How the pressure controls the volume per atom of La2Al6AuPt (Cm)

For La2Al6AuPt (Cm), the volume per atom depends on the pressure. The aim is a volume per atom of 20.79 Å³, within 0.04 Å³. We calculate it with SevenNet-0 in SevenNet. Only the settings 0, 1, 2 and 4 GPa can be computed. Values between them are not available.

At 2 GPa, the starting point, the value is 20.37 Å³. So far the result is too low. It is known that pressure lowers the volume per atom. The search therefore moves to 1 GPa. The value there is 20.59 Å³. A straight line through the two latest results suggests about 0.1 GPa. Since 0 GPa is the nearest setting, we run there. It gives 20.81 Å³. This is within the tolerance. No further run is needed.